This search covers 10 crystals of space group P-43m that contain carbon. The aim is a bulk modulus of 204.0 GPa, within 5.0 GPa, calculated with PBEsol in Quantum ESPRESSO, one crystal after another.

Earlier calculations supply the volume per atom of the candidates. They appear in the following table.

```
candidate,volume per atom (Å³)
Ti3SiC4,12.2
ZrSn3C4,16.0
Si4GeC3,12.6
SiSn3C4,14.3
Si7C,17.2
TiSi3C4,11.0
Si3SnC4,11.6
Zr3SnC4,16.1
Si3C5,9.1
SiC7,6.8
```

The choice follows a trend from earlier results: in crystals of space group P-43m that contain carbon, the volume per atom and bulk modulus mostly move in opposite directions, so a larger volume per atom points to a lower bulk modulus. We begin the search at Si3C5, which yields 250.7 GPa. Above target, so a larger volume per atom is next: Si3SnC4 (11.6 Å³) gives 197.0 GPa. A straight line through the last two results puts the target at a volume per atom of about 11.3 Å³. Of the candidates left, TiSi3C4 comes nearest (11.0 Å³) and gives 206.2 GPa. The result meets the target of 204.0 GPa, so this crystal is the answer.